## Locating a wanted ionisation energy among films with (100) faces

Calculations with PBE in CP2K are used to search 15 films with (100) faces for one whose ionisation energy comes to 6.9 eV, allowing a deviation of 0.1 eV, with one candidate calculated at a time.

The band gap of each candidate, known from earlier calculations, is listed in the following table.

| candidate | crystal structure | film | band gap (eV) |
|---|---|---|---|
| Zn3SO2(100) | Imm2 | 7.0 Å | 1.8 |
| HfTiO4(100) | C2/m | 15.4 Å | 2.2 |
| AlGaO3(100) | C2/m | 17.7 Å | 3.0 |
| HfO2(100) | I4_1/amd | 6.0 Å | 4.1 |
| Mg2Zn3O5(100) | C2/m | 3.4 Å | 0.8 |
| ScTaO4(100) | Cmmm | 10.1 Å | 0.3 |
| KAg3Se2(100) | C2/m | 7.5 Å | 0.4 |
| LaTi2TaO8(100) | I-4m2 | 3.5 Å | 2.9 |
| Mg2ZnO3(100) | C2/m | 12.8 Å | 2.4 |
| Ag3BrCl2(100) | Immm | 8.0 Å | 1.2 |
| GaInSbAs(100) | Pmm2 | 10.9 Å | 0.4 |
| Sr2MgB2O6(100) | C2/m | 12.0 Å | 3.4 |
| Al2GaInN4(100) | I-4 | 6.9 Å | 0.2 |
| ZrHfO4(100) | Cmmm | 6.8 Å | 4.0 |
| Si3Pb2C5(100) | C2 | 3.7 Å | 0.4 |

Previous results for films with (100) faces suggest a common trend: where the band gap is larger, the ionisation energy is mostly higher as well, and the search draws on this.

The search opens with Zn3SO2(100), for which the ionisation energy comes to 6.1 eV. The result lies below the target, so the next candidate should have a larger band gap. This is LaTi2TaO8(100), whose band gap is 2.9 eV, and it yields 6.9 eV. The search therefore ends with this crystal, which matches the target of 6.9 eV after two runs.